A band gap of 2.065 eV, to within 0.200 eV, is sought among 10 crystals of space group R3. Each candidate in turn is calculated with r2SCAN in GPAW. Each structure had first been relaxed with PBEsol. Each candidate is listed below together with its mean atomic mass, which is already known.

\begin{tabular}{lr}
\hline
candidate & mean atomic mass (u) \\
\hline
HfZn2GeO6 & 48 \\
Li2TaSbS6 & 51 \\
Co3NiGe4 & 66 \\
Nb3V3GaGe & 72 \\
Si3Ge3N8 & 30 \\
HfZn2SnO6 & 52 \\
HfZn2SiO6 & 43 \\
Li2HfMoO6 & 38 \\
Li7NbO6 & 17 \\
AlBi3O6 & 75 \\
\hline
\end{tabular}

For crystals of space group R3, previous results indicate that the mean atomic mass and the band gap tend to move in opposite directions, a higher mean atomic mass mostly accompanying a smaller band gap. The next candidate is chosen with this in mind.

The search starts with Li2HfMoO6, which gives 3.448 eV. The value is too high. A crystal with a higher mean atomic mass is taken next, HfZn2SnO6 (52 u), and gives 3.379 eV. Too high, so the search moves to a higher mean atomic mass. Co3NiGe4, at 66 u, yields 0.000 eV. The search ends here without a result. By the rule applied and the data gathered, the mean atomic mass of the wanted crystal ought to lie between 52 u and 66 u. No remaining candidate has a value in this window. The closest approach was 3.379 eV, for HfZn2SnO6.